**Sifting through crystals that contain silicon in pursuit of a given band gap**

We look for a crystal with a band gap of 3.4 eV, within 0.2 eV, among 11 crystals that contain silicon, calculating one candidate after another with HSE06 in VASP. The structures used here come from an earlier relaxation with r2SCAN, a different method from the one used for the values. The table below gives the mean atomic mass, already known, for each of the candidates.

```
candidate           mean atomic mass (u)
Si3Ge (P2_1/m)                      39.2
Si7Ge9 (P3m1)                       53.1
W2MoSi6 (C222)                      70.2
HfSi3Ge2N8 (Cc)                     37.1
Ca6SiSnO2 (P4/mmm)                  41.9
HfSiO4 (I4_1/amd)                   45.1
Si3Sn5 (Cm)                         84.7
Zr2HfSiN4 (Pmm2)                    55.6
Hf3Si3N8 (P31c)                     52.3
Si5Sn (I-4m2)                       43.2
Co2Si3Ge (Pn-3m)                    45.8
```

For crystals that contain silicon, past results indicate that the mean atomic mass and the band gap tend to move in opposite directions. A higher mean atomic mass therefore points to a smaller band gap, which informs the next choice.

First up is W2MoSi6: its band gap comes out at 0.4 eV.

That is too low, so the next candidate should have a lower mean atomic mass: Hf3Si3N8, with 52.3 u. It gives 3.5 eV.

This is the crystal being sought, so the search ends here.